Calculations with PBE+D3(BJ) in VASP 6.6.1 were used to find the biaxial strain in the (100) plane that brings the mean nearest-neighbour distance of Zr2Sn2Se7S (Cm) to 2.650 Å within 0.001 Å. Within this data set, the setting takes the values -4.5, -3, -1.5 and 0 % only.

Starting at 0 %, the calculation gives 2.667 Å. It is known that stretching a crystal usually moves its atoms apart. As the value so far is too high, the next run used -1.5 % and yielded 2.658 Å. The last two results, connected by a straight line, meet the target at about -2.8 %. At -3 %, the closest available setting, the result is 2.650 Å. The result agrees with the target of 2.650 Å within the tolerance, so no further runs were made.